# Strain along [110] under uniaxial stress needed for a chosen band gap in PbTiO3 (P4mm)

The aim here is to find the strain along [110] under uniaxial stress at which PbTiO3 (P4mm) has a band gap of 1.599 eV, to within 0.005 eV. The runs were done with PBEsol in Quantum ESPRESSO. Bear in mind that we can only look at 0, +1.5, +3 and +4.5 %, since those are the settings for which runs can be done here.

Starting from 0 %, the first result is 1.695 eV. The first run sat at one end of the available settings and its value came out too high. That leaves only the settings on one side, so the next run uses +3 %, which gives 1.644 eV. A straight line through the last two runs reaches the target at about +5.6 %. The nearest available setting is +4.5 %, which gives 1.597 eV. That meets the target within the tolerance, which ends the search after three runs.